Among 8 films that contain scandium, I searched for a band gap of 0.880 eV within 0.070 eV, running PBE in the unnamed code for one candidate at a time.

Each candidate already has a calculated mean nearest-neighbour distance from earlier work. These are the values:

<table>
<tr><th>candidate</th><th>crystal structure</th><th>film</th><th>mean nearest-neighbour distance (Å)</th></tr>
<tr><td>YScPb(100)</td><td>I4/mmm</td><td>4.5 Å</td><td>3.06</td></tr>
<tr><td>Sc3GaIn2N6(100)</td><td>C2/m</td><td>14.5 Å</td><td>2.16</td></tr>
<tr><td>RbScO2(11-20)</td><td>P6_3/mmc</td><td>4.9 Å</td><td>2.20</td></tr>
<tr><td>Y2Sc2InN5(100)</td><td>C2/m</td><td>14.4 Å</td><td>2.21</td></tr>
<tr><td>Sc3Al2N5(010)</td><td>Immm</td><td>6.6 Å</td><td>2.12</td></tr>
<tr><td>Sc3InN4(110)</td><td>P4/mmm</td><td>11.4 Å</td><td>2.22</td></tr>
<tr><td>Sc3GaN4(100)</td><td>I4/mmm</td><td>9.0 Å</td><td>2.16</td></tr>
<tr><td>Sc2TaNbO8(010)</td><td>Cmmm</td><td>6.9 Å</td><td>1.97</td></tr>
</table>

Previous results for films that contain scandium say that a larger mean nearest-neighbour distance mostly means a smaller band gap, at least within this group. The search relies on that.

First candidate: YScPb(100), with a band gap of 0.000 eV.

Too low. Moving to a smaller mean nearest-neighbour distance, I ran Sc3InN4(110) (mean nearest-neighbour distance 2.22 Å) and got 0.913 eV.

This crystal meets the target within the tolerance. Total: two runs.